The aim was an electron affinity of 2.140 eV for MgGeO3 (R-3), with a tolerance of 0.002 eV, reached by varying the thickness of a film with (0001) faces. All runs were done in the unnamed plane-wave code at the PBE level. Runs were available for 4.6, 9.3, 13.9 and 18.6 Å, and only for these.

The first run, at 13.9 Å, gave 2.146 eV. The first value exceeded the target, and a second run at 4.6 Å was needed to find the direction. It gave 1.829 eV. Since the results at 4.6 Å and 13.9 Å bracketed the target, the next run was at 9.3 Å, which lies between them. The result was 2.141 eV. This was within the tolerance, and the search ended after three runs.